The aim is to find, among 9 crystals that contain chlorine, one with a density of 3.723 g/cm³ to within 0.100 g/cm³. Each candidate was calculated in turn with PBEsol in GPAW.

For all candidates the mean atomic mass is already available:

| candidate | structure | mean atomic mass (u) |
|---|---|---|
| CsSnBr2Cl | P4/mmm | 89 |
| Zn2PCl | P3m1 | 49 |
| Zn2CdHgP2BrCl | Cm | 78 |
| Ag5Br2Cl3 | Immm | 81 |
| MgCl2 | Pnnm | 32 |
| NaAgCl2 | P3m1 | 50 |
| Pd2NCl | P-4m2 | 66 |
| MgTlCl3 | P6_3/mmc | 67 |
| Cs2SnPbCl6 | P4/m | 80 |

The choice is guided by earlier results for crystals that contain chlorine: in these, a higher mean atomic mass usually comes with a higher density.

We began with CsSnBr2Cl, which gives 4.022 g/cm³. The result is above the target, so we moved to Ag5Br2Cl3, whose mean atomic mass is lower at 81 u. It gives 6.276 g/cm³. The rule of thumb fails for Ag5Br2Cl3, whose result moved away from the target. Clearly the mean atomic mass is not the whole story, and the search continues. Because the last value is too high, Zn2PCl is chosen next for its lower mean atomic mass of 49 u, yielding 3.735 g/cm³. So this is the one, and the search is complete after three runs.